The task is to find, among 11 point defects in crystals that contain magnesium, one whose substitution energy equals -0.376 eV within 0.080 eV. Each candidate is calculated in turn with UPET at the PET-MAD-S 1.6 level. The change in volume per atom of each candidate is known from earlier calculations and is listed in the following table.

\begin{tabular}{lrrr}
\hline
candidate & crystal structure & defect & change in volume (\%) \\
\hline
Mg3AsP & Pmm2 & Al-doped, cell of 30 atoms & -0.7 \\
CaMgHf2P4 & P4/mmm & In-doped, cell of 64 atoms & 0.4 \\
MgSc2Ga2 & P4/mbm & Al-doped, cell of 30 atoms & -1.3 \\
Mg2Pb & antifluorite & In-doped, cell of 24 atoms & 1.6 \\
MgZn4CdO6 & P3m1 & In-doped, cell of 36 atoms & 1.5 \\
Mg2Hg2SeS3 & Fmm2 & Sb-doped, cell of 32 atoms & 2.2 \\
MgCuSi & P-62m & Sn-doped, cell of 27 atoms & 2.7 \\
Mg3Cu2As2Te & P4/mmm & Br-doped, cell of 32 atoms & -1.1 \\
Mg2Cd4TeSe5 & P3m1 & Zn-doped, cell of 48 atoms & -0.6 \\
CaMg7Si4 & P-43m & Bi-doped, cell of 24 atoms & 2.7 \\
MgRuSn4 & I4/mcm & Cd-doped, cell of 24 atoms & 0.8 \\
\hline
\end{tabular}

Earlier results for point defects in crystals that contain magnesium show that a larger change in volume per atom mostly goes with a higher substitution energy. This is used to guide the choice of candidates.

Starting with In-doped Mg2Pb, the result is 0.758 eV. As the value lies above the target, Zn-doped Mg2Cd4TeSe5 is selected, having a smaller change in volume per atom of -0.6 %. It gives 1.382 eV. With Zn-doped Mg2Cd4TeSe5, the distance to the target increases, so the change in volume per atom cannot be the only relevant quantity. The search is carried on. As the value lies above the target, Al-doped MgSc2Ga2 is selected, having a smaller change in volume per atom of -1.3 %. It gives -0.359 eV. Al-doped MgSc2Ga2 meets the target with -0.359 eV, after three runs.